Here the task is to find which strain along [1-100] under uniaxial stress gives SnSb2Te4 (R-3m) a mean nearest-neighbour distance of 3.0888 Å, within 0.0005 Å, and rev-vdW-DF2 calculations in VASP do the work. Now, runs can be done at -1.5, -0.75, 0, +0.75 and +1.5 %, but not at any other setting.

We start at 0 %, which gives 3.0860 Å. What we have so far is too low. Physics helps here: stretching a crystal usually moves its atoms apart. Following that, the next setting is +1.5 %, and it gives 3.0886 Å. That result is within the tolerance, and the search ends.